## Finding the pressure that gives NaBiS2 (P4/mmm) the volume per atom we want

We want the pressure at which the volume per atom of NaBiS2 (P4/mmm) reaches 22.04 Å³, within 0.06 Å³, and we find it with LDA calculations in CP2K 2026.2. The runs are limited to 0, 1, 2, 3 and 4 GPa, and nothing in between.

We begin with 4 GPa, which gives 20.84 Å³.

Right now we are too low. Here the physics helps: pressure lowers the volume per atom. That points us to 2 GPa, which gives 21.38 Å³.

A straight line through the last two runs hits the target at about -0.4 GPa. The nearest setting we can use is 0 GPa, and it gives 22.01 Å³.

That is within the tolerance, so we stop here after three runs.